Search among crystals of space group Amm2 that contain chlorine for a prescribed effective hole mass

Among 9 crystals of space group Amm2 that contain chlorine, one with an effective hole mass of 0.28 mₑ, within 0.07 mₑ, is sought. The effective hole mass is calculated for one candidate at a time at the rev-vdW-DF2 level with VASP.

The band gap of each candidate, as known from earlier calculations, is listed in the following table.

<table>
<tr><th>candidate</th><th>band gap (eV)</th></tr>
<tr><td>Cr2I3Cl3</td><td>0.863</td></tr>
<tr><td>Cr3AlCl4O4</td><td>0.837</td></tr>
<tr><td>Co2BrCl5</td><td>0.768</td></tr>
<tr><td>NaInBrCl</td><td>1.910</td></tr>
<tr><td>KInBrCl</td><td>1.621</td></tr>
<tr><td>In2ICl</td><td>1.023</td></tr>
<tr><td>In2BrCl</td><td>1.114</td></tr>
<tr><td>Tl2ICl</td><td>1.515</td></tr>
<tr><td>Co2I3Cl3</td><td>0.542</td></tr>
</table>

Among crystals of space group Amm2 that contain chlorine, a smaller effective hole mass has mostly been found together with a larger band gap in earlier work. The selection is guided accordingly.

A value of 1.80 mₑ is obtained for Co2I3Cl3, the first candidate. As the result is too high, In2ICl is calculated next, its band gap of 1.023 eV being larger. It yields 0.32 mₑ. This crystal is therefore the one sought, and the search was ended after two runs.